Our goal is a crystal with an ionisation energy of 4.529 eV, within 0.100 eV, chosen from 8 films that contain lead. The calculations use HSE06@PBE in GPAW, and we run them for one candidate at a time. The crystal structures used here were relaxed beforehand with a different method, PBEsol.

Earlier calculations give us the band gap of every candidate. These values are collected in the following table.

| candidate | crystal structure | film | band gap (eV) |
|---|---|---|---|
| PbClF(100) | P4/nmm | 6.1 Å | 4.3 |
| CaPbS2(11-20) | R-3m | 6.1 Å | 1.0 |
| Sn2PbSe3(001) | – | 9 Å, Sn at the surface | 0.6 |
| PbSO3(010) | P2_1/m | 5.3 Å | 4.4 |
| Pb5Te2Se3(110) | C2/m | 8.3 Å | 1.4 |
| ZnPbS2(010) | Cm | 3.7 Å | 3.5 |
| Pb5TeS4(110) | I4/m | 6.7 Å | 1.3 |
| PbGeO3(001) | C2/m | 13.4 Å | 2.3 |

Among films that contain lead, a larger band gap mostly goes together with a higher ionisation energy, as earlier results show. This gives us a useful hint for choosing the next candidate. We start with CaPbS2(11-20), whose ionisation energy comes out as 4.253 eV. Since the value is too low, a crystal with a larger band gap is chosen next. This is Pb5Te2Se3(110), with 1.4 eV, and it gives 4.997 eV. From a straight line through the two most recent results, we aim for a band gap of about 1.1 eV. The nearest candidate left is Pb5TeS4(110), at 1.3 eV, and the calculation gives 4.478 eV. This matches the target of 4.529 eV, so this crystal is the one we were looking for. The search took three runs.